## Search among films with (11-20) faces that contain cobalt for a given density of states near the Fermi level

Which of 13 films with (11-20) faces that contain cobalt has a density of states near the Fermi level of 1.23 states/eV per atom, within 0.03 states/eV per atom? Candidates are calculated one after another with PBE, run in VASP 6.6.1.

Known mean nearest-neighbour distance of the candidates, from previous calculations:

```
candidate,crystal structure,film,mean nearest-neighbour distance (Å)
MnCoS2(11-20),R-3m,5.3 Å,2.273
FeCo(11-20),R-3m,8.9 Å,2.438
Al3CoNiAg(11-20),P3m1,6.3 Å,2.508
CoAuSi4(11-20),R-3m,7.8 Å,2.320
CoNiPt2Si2(11-20),R3m,7.7 Å,2.295
Co2NiSi6(11-20),P-3m1,7.6 Å,2.314
AlCo(11-20),R-3m,6.8 Å,2.434
CoCu(11-20),WC type,6.2 Å,2.392
CoNiCu(11-20),P3m1,5.0 Å,2.398
CoPt(11-20),R-3m,5.4 Å,2.505
CoNiSi4(11-20),R-3m,5.7 Å,2.313
CoPtO2(11-20),R-3m,5.7 Å,1.897
Co2Ir(11-20),CdI2 type,5.3 Å,2.390
```

The choice was guided by earlier results for films with (11-20) faces that contain cobalt: where the mean nearest-neighbour distance is larger, the density of states near the Fermi level is mostly higher as well.

The first candidate is CoCu(11-20), with a density of states near the Fermi level of 1.10 states/eV per atom. Below target, so the next candidate has a larger mean nearest-neighbour distance: FeCo(11-20) at 2.438 Å, giving 1.21 states/eV per atom. The target of 1.23 states/eV per atom is met by this crystal. The search is complete after two runs.